# Finding the strain along [001] under uniaxial stress that gives InAlSb2 (Cm) the right volume per atom

Calculations with MACE-MPA-0 in MACE are used to track down the strain along [001] under uniaxial stress at which the volume per atom of InAlSb2 (Cm) comes to 32.94 Å³, allowing a margin of 0.02 Å³. Because runs can only be performed at -2, -1, 0, +1 and +2 %, the question comes down to choosing among these settings.

The first run, at 0 %, gives 32.81 Å³. So far the result is too low. Physics offers a guide here: stretching a crystal usually gives it more volume. Following that hint, the next run uses +2 % and yields 33.05 Å³.

On a linear estimate, the target lies at about +1.1 %. The nearest setting that can be used is +1 %, and it gives 32.93 Å³. That falls inside the tolerance, which brings the search to a close.